At which biaxial strain in the (100) plane does the volume per atom of SiO2 (Ima2) come to 18.156 Å³, within 0.020 Å³? PET-OMAD-S calculations in UPET were used to find out. The calculations could be set up at -0.8, 0, +0.8 and +1.6 % and at no other settings.

The search started at +1.6 %, which gave 18.496 Å³. It was known that stretching a crystal usually gives it more volume. As the current value was too high, the search moved to 0 %, which gave 18.163 Å³. The tolerance was met, and the search ended here.